## The entropy at 298 K of crystals that contain tellurium: a screening study

This search looks among 10 crystals that contain tellurium for an entropy at 298 K of 39.83 J/(K·mol of atoms) within 1.00 J/(K·mol of atoms). Candidates are taken one by one, and each is calculated with LDA in Quantum ESPRESSO.

For each candidate, the volume per atom is available from earlier calculations:

```
candidate           volume per atom (Å³)
Sr4TeS3 (Pm-3m)                   28.196
Be2TeS (P-4m2)                    17.407
BaTe (rock salt)                  40.605
PbTe (rock salt)                  32.357
BeTe (zinc blende)                21.457
Be2TeSe (P-4m2)                   18.912
Ba2TeSe (P4/mmm)                  37.570
SrTe (rock salt)                  34.740
CaTe (rock salt)                  29.911
ZnTe (zinc blende)                26.974
```

We can use a trend from earlier results for crystals that contain tellurium: those with a larger volume per atom mostly show a higher entropy at 298 K.

The first candidate is Be2TeSe, and its entropy at 298 K comes out as 23.69 J/(K·mol of atoms).

This is too low, so we move to a crystal with a larger volume per atom: CaTe, with 29.911 Å³. It gives 39.44 J/(K·mol of atoms).

With this result inside the tolerance, the search stops here, after two runs.